At which strain along [0001] under uniaxial stress does the band gap of Al3NO3 (R-3m) equal 4.129 eV, within 0.004 eV? Calculations with PBEsol in VASP settle it. Settings are fixed in advance. They are -1, 0, +1 and +2 %, and runs are possible at these only.

A first calculation at +2 % gives 4.040 eV. No setting lies past the one used first. That first value was too low. The search can therefore move in one direction only. It moves to 0 %, which gives 4.115 eV.

Right direction, too small a step. The search continues at -1 %. It gives 4.129 eV. This lies within the tolerance. The search took three runs.